# Finding the right thickness of a film with (11-20) faces for the electron affinity of GaAlN2 (P3m1)

Our aim was to tune the thickness of a film with (11-20) faces until the electron affinity of GaAlN2 (P3m1) came within 0.02 eV of 3.55 eV. All runs were done in CP2K with PBE+D3(BJ). All crystal structures come from an earlier relaxation with PBEsol. Our choice was restricted to the settings we could actually run, which were 4.7, 6.3, 7.9 and 9.4 Å.

We started at 7.9 Å and got 3.52 eV.

The value is below the target, but from a single run we do not know in which direction to move. A second run at 4.7 Å gives 3.82 eV.

With the target between the values at 4.7 Å and 7.9 Å, the obvious next step is 6.3 Å, which lies in between: 3.56 eV.

That lies within the tolerance of the target, so no more runs are needed.